This search covers 9 crystals that contain aluminium. The target is a band gap of 0.9 eV, within 0.1 eV. PBE calculations in GPAW are run for one candidate at a time. The crystal structures were relaxed beforehand with PBEsol.

The known mean atomic mass of each candidate is given in the following table.

| candidate | structure | mean atomic mass (u) |
|---|---|---|
| LiAl4Ag3O8 | C2 | 35.4 |
| Al3CuPtIr | Pmmm | 88.6 |
| Al3Ga3InAs7 | Cm | 66.4 |
| TaAlO4 | I-4m2 | 45.3 |
| Al2In2Sb2PN | P3m1 | 71.5 |
| AlIn4P5 | Cm | 64.1 |
| AlF3 | ReO3 type | 21.0 |
| Al2CoCu | P4/mmm | 44.1 |
| Al2Ga3InP6 | Cm | 47.0 |

The choice of candidates follows a trend seen in earlier results for crystals that contain aluminium. In these, a higher mean atomic mass usually comes with a smaller band gap.

The calculation for Al3CuPtIr comes first. It yields 0.0 eV. The result falls short of the target. So we choose Al2In2Sb2PN, whose mean atomic mass is lower at 71.5 u. Its result is 0.0 eV. This is too low. A crystal with a lower mean atomic mass is next: AlIn4P5, with 64.1 u. It gives 1.1 eV. From a linear estimate through the last two points, the target lies at a mean atomic mass of about 65.4 u. Al3Ga3InAs7, at 66.4 u, comes closest and returns 0.9 eV. This crystal meets the requirement. The search ends after four runs.